Task: find which of 10 films with (11-20) faces has an ionisation energy of 4.9 eV, within 0.1 eV. Ionisation energy is calculated one candidate at a time with HSE06@PBE in GPAW. Structural relaxation was done separately, with PBE, before these runs.

Earlier calculations give the band gap for each candidate:

\begin{tabular}{lrrr}
\hline
candidate & crystal structure & film & band gap (eV) \\
\hline
Cd3Te2Se(11-20) & P3m1 & 9.2 Å & 1.9 \\
Al2CS(11-20) & R3m & 3.5 Å & 2.7 \\
SiGe3(11-20) & R3m & 8.0 Å, H-capped & 1.7 \\
AlGa2P3(11-20) & P3m1 & 5.8 Å & 1.2 \\
SnPbO2(11-20) & R3m & 5.7 Å & 1.7 \\
ZnCdSe2(11-20) & R3m & 12.6 Å & 2.1 \\
MgZnO2(11-20) & P3m1 & 8.2 Å & 3.8 \\
ZnCdO2(11-20) & P3m1 & 3.4 Å & 2.9 \\
Al2O3(11-20) & R-3c & 7.2 Å & 4.9 \\
Li3As(11-20) & P6/mmm & 9.0 Å & 1.7 \\
\hline
\end{tabular}

For films with (11-20) faces, earlier results link a larger band gap to a higher ionisation energy in most cases. This trend guides which candidate comes next.

MgZnO2(11-20) is calculated first and gives 7.2 eV.

SiGe3(11-20) follows, chosen for its smaller band gap of 1.7 eV. Result: 4.9 eV.

This is close enough to 4.9 eV. The crystal sought has been found after two runs.